Which biaxial strain in the (111) plane brings InP (zinc blende) to the wanted mean nearest-neighbour distance

At which biaxial strain in the (111) plane does InP (zinc blende) reach a mean nearest-neighbour distance of 2.5417 Å, within 0.0003 Å? I worked this out with Vashishta calculations in LAMMPS. Runs are possible at -1, 0, +1 and +2 % and at no setting in between.

I started at 0 %, which gave 2.5411 Å.

With the current value too low, and given that stretching a crystal usually moves its atoms apart, the sensible next step was +1 %. It produced 2.5427 Å.

Neither of the adjacent settings 0 % and +1 % gets within the tolerance, although 2.5417 Å lies between what they give. The best of them is 0 %, with 2.5411 Å. By linear interpolation the target would be reached at about +0.4 %, which is not one of the available settings.